Using PET-MAD-S 1.6+D3(BJ) in UPET 0.3.1, the mean nearest-neighbour distance of SrZrAl2O6 (P4/mmm) is calculated at several values of the pressure until it comes to 1.9767 Å, within 0.0008 Å. Only the following settings can be run: 0, 2, 4 and 6 GPa.

Starting at 2 GPa, the value comes out as 1.9711 Å.

Current value: too low. Because pressure usually brings the atoms closer together, the search moves toward 0 GPa. Result: 1.9767 Å. Since this lies within the tolerance, the setting is accepted and the search ends.